The volume per atom of CoCu (C2/m) is to reach 11.597 Å³ within 0.007 Å³. The strain along [100] under uniaxial stress needed is found by calculations with MEAM in LAMMPS. The available settings are limited to -1.6, -0.8, 0, +0.8 and +1.6 %.

At 0 %: 11.637 Å³.

Current value: too high. Because stretching a crystal usually gives it more volume, the search moves to −0.8 % and obtains 11.602 Å³. That matches 11.597 Å³ within tolerance, and the search stops here, after two runs.